The task here is to find the biaxial strain in the (010) plane that brings the density of Zn3HgS4 (Pm) to 5.226 g/cm³, with a tolerance of 0.009 g/cm³. The answer comes from calculations with PBEsol using the unnamed code. Calculations are available only at the following settings: 0, +1, +2 and +3 %.

A first run at +2 % yields 5.174 g/cm³. The value so far is too low. Since stretching a crystal usually lowers its density, the next setting should lie on the side this indicates, so we try +1 %. It gives 5.232 g/cm³. At +1 % we obtain 5.232 g/cm³, which meets the target. In total the search needed two runs.